At which strain along [100] under uniaxial stress does the density of Zr2TaN3 (I4/mmm) reach 9.809 g/cm³, within 0.008 g/cm³? Calculations with PBEsol in VASP answer this. The calculations can be done at 0, +1.5, +3 and +4.5 % only.

First, a run at 0 %. It gives 9.906 g/cm³. A value that is too high calls for a change of setting. Since stretching a crystal usually lowers its density, the change went toward +3 %. This gave 9.805 g/cm³. The value falls within the tolerance. The search took two runs in all. Between the runs, the value should equal 9.809 g/cm³ at about +2.88 %.